Biaxial strain in the (0001) plane required for a target minimum optical phonon frequency in NbN (NiAs type)

Task: find the biaxial strain in the (0001) plane at which the minimum optical phonon frequency of NbN (NiAs type) reaches 151 cm⁻¹, within 2 cm⁻¹. Calculations with PET-OMat-S in UPET answer this. The answer must come from runs at 0, +1, +2 and +3 %, since these are the only settings that can be computed.

At 0 %, the result is 184 cm⁻¹. The first run already used a setting at the end of the range, and its value came out too high. That leaves only the settings on one side of it, so the next run uses +2 %. It gives 164 cm⁻¹. The last two runs, joined by a straight line, meet the target at roughly +3.3 %. The next run is at +3 %: 152 cm⁻¹. The result lies within the tolerance, and no further runs are needed.